## Screening crystals of space group C2/c by transverse speed of sound

Which of 13 crystals of space group C2/c has a transverse speed of sound of 2.14 km/s, within 0.07 km/s? We calculate the transverse speed of sound for one candidate at a time, using SevenNet-l3i5 in SevenNet. For each candidate, the mean nearest-neighbour distance is already known from earlier calculations. The table shows these values.

| candidate | mean nearest-neighbour distance (Å) |
|---|---|
| NiP2 | 2.203 |
| Sr3Si2Sb4 | 2.795 |
| CaCdSi2O6 | 1.761 |
| YTaS4 | 2.435 |
| GdNbSe4 | 2.594 |
| In2CuSn2 | 2.785 |
| Fe5B2 | 2.060 |
| Ga2Ge2O7 | 1.776 |
| Sr3Si2P4 | 2.520 |
| PdP2 | 2.270 |
| CsAlS2 | 2.632 |
| CdCoO3 | 1.909 |
| BaS2 | 2.483 |

For crystals of space group C2/c, earlier results show that the mean nearest-neighbour distance and the transverse speed of sound mostly move in opposite ways. So a larger mean nearest-neighbour distance points to a lower transverse speed of sound. I chose candidates with this in mind. First we calculate GdNbSe4. It gives 1.72 km/s. This is too low. So we pick a crystal with a smaller mean nearest-neighbour distance: YTaS4, with 2.435 Å. It gives 2.36 km/s. We draw a straight line through the last two results. It meets the target at a mean nearest-neighbour distance of about 2.490 Å. The nearest remaining crystal is BaS2 (2.483 Å). Its result is 1.82 km/s. The search ends here without a match. From the results so far and the search rule, the wanted crystal should have a mean nearest-neighbour distance between 2.435 Å and 2.483 Å. None of the untried candidates has a mean nearest-neighbour distance in this range. The closest result was that of YTaS4, with 2.36 km/s.